Screening of crystals that contain manganese by mean nearest-neighbour distance

A crystal with a mean nearest-neighbour distance of 2.514 Å (tolerance 0.020 Å) is sought among 13 crystals that contain manganese. Each candidate is calculated in turn, using PBEsol in SIESTA. The mean atomic mass, already known, is listed for each candidate:

```json
[
  {"candidate": "MnNi3", "structure": "Cu3Au type", "mean atomic mass (u)": 58},
  {"candidate": "Mn6TeSe4S", "structure": "P3m1", "mean atomic mass (u)": 67},
  {"candidate": "VMn", "structure": "CsCl type", "mean atomic mass (u)": 53},
  {"candidate": "Mn3Ge", "structure": "Pm-3n", "mean atomic mass (u)": 59},
  {"candidate": "MnS2", "structure": "Pa-3", "mean atomic mass (u)": 40},
  {"candidate": "MnCdTe2", "structure": "R3m", "mean atomic mass (u)": 106},
  {"candidate": "MnO2", "structure": "rutile", "mean atomic mass (u)": 29},
  {"candidate": "MnFe2Ni9", "structure": "P-3m1", "mean atomic mass (u)": 58},
  {"candidate": "MnCoSn2", "structure": "Heusler", "mean atomic mass (u)": 88},
  {"candidate": "MnZnS2", "structure": "Cm", "mean atomic mass (u)": 46},
  {"candidate": "MnFe5Co4", "structure": "P4/mmm", "mean atomic mass (u)": 57},
  {"candidate": "Mn3Si", "structure": "Pm-3n", "mean atomic mass (u)": 48},
  {"candidate": "MnZnCdS3", "structure": "Imm2", "mean atomic mass (u)": 55}
]
```

The selection was guided by earlier results for crystals that contain manganese, according to which those with a higher mean atomic mass mostly have a larger mean nearest-neighbour distance.

1. First run, MnO2: mean nearest-neighbour distance 1.873 Å.
2. This is too low, so a crystal with a higher mean atomic mass is taken next: MnCoSn2, with 88 u. It gives 2.756 Å.
3. Linear estimate: mean atomic mass about 72 u. The closest remaining candidate is Mn6TeSe4S, at 67 u. Result: 2.509 Å.

This matches the target within the tolerance, and the search ends with this crystal.